## Reaching a target mean nearest-neighbour distance in Ge11Sn5 (P3m1) by varying the pressure

The question: at which pressure does the mean nearest-neighbour distance of Ge11Sn5 (P3m1) reach 2.5057 Å, within 0.0020 Å? Calculations with PET-MAD-S 1.6 in UPET 0.3.1 answer it. Runs are available only at 0, 1, 2 and 3 GPa.

The search starts at 3 GPa, which gives 2.4938 Å. So far the value is too low. We know that pressure usually brings the atoms closer together. The search therefore moves to 1 GPa. The result is 2.5201 Å.

Fitting a straight line to the last two runs gives about 2.1 GPa. So the next run is at 2 GPa. It gives 2.5064 Å. The result is close enough to 2.5057 Å. The search is complete after three runs.